## Se (P3_121): band gap against biaxial strain in the (0001) plane

The goal is a band gap of 1.27 eV for Se (P3_121), within 0.01 eV. The setting varied is the biaxial strain in the (0001) plane. Calculations use r2SCAN+D3(BJ) in the unnamed plane-wave code. Runs are possible only at the following settings: 0, +1, +2 and +3 %.

Run one uses +1 %. It yields 1.20 eV. The result lies below the target. The direction of change is not yet known. The next run, at +2 %, gives 1.27 eV. This value lies within the tolerance. The search is complete after two runs.